### Tuning the band gap of Sb2TeSe2 (single layer) through the biaxial strain in its plane

At which biaxial strain in its plane does the band gap of Sb2TeSe2 (single layer) reach 0.572 eV, to within 0.010 eV? Calculations with PBEsol in GPAW 26.7.0 answer the question. The available runs cover 0, +0.75, +1.5 and +2.25 % and nothing in between.

The search opens at 0 %, where the result is 0.725 eV. An extreme setting was tried first, and the result was too high. The settings on the far side of it do not exist, so the search turns to +1.5 %. This run gives 0.566 eV. This result falls inside the tolerance, and the search stops here. Between the runs, interpolation puts the exact value of 0.572 eV at about +1.443 %.